## Screening films with (11-20) faces for a given electron affinity

I search 14 films with (11-20) faces for an electron affinity of 2.891 eV ± 0.100 eV, calculating one candidate after another with HSE06 in VASP. The geometries come from an earlier relaxation with r2SCAN.

Earlier calculations supply the following band gaps for the candidates.

```
candidate          crystal structure             film  band gap (eV)
AlGa2Sb2As(11-20)               P3m1            6.4 Å          0.747
ZnHg4Te5(11-20)                  R3m            9.1 Å          1.451
Al2GaSb3(11-20)                 P3m1            8.7 Å          1.351
MgO(11-20)                  wurtzite            6.6 Å          4.559
CuSiAsS(11-20)                   R3m            3.8 Å          2.010
GaInAs2(11-20)                   R3m            6.2 Å          0.948
SiSn(11-20)                 wurtzite  8.4 Å, H-capped          2.124
CaZrNi2Sb2(11-20)                R3m            8.7 Å          0.667
Al5SbAs3P(11-20)                 R3m            4.0 Å          2.643
Cd2HgTe2Se(11-20)               P3m1            4.5 Å          2.360
BaSrO2(11-20)                  P-6m2            5.5 Å          1.718
ScAlN2(11-20)                    R3m           11.5 Å          2.886
La2ZnNiO6(11-20)                 R-3           11.0 Å          1.832
Al2PN(11-20)                     R3m            3.5 Å          3.623
```

Within films with (11-20) faces, earlier results link a larger band gap to a smaller electron affinity in most cases. I let this steer the search.

The search begins with GaInAs2(11-20), with an electron affinity of 4.402 eV.

Above the target, so the next candidate should have a larger band gap. Cd2HgTe2Se(11-20), at 2.360 eV, gives 3.496 eV.

From a straight line through the two latest results, the target lies near a band gap of 3.303 eV. Al2PN(11-20), with 3.623 eV, is closest and gives 2.840 eV.

This is the crystal I was looking for, so the search ends here.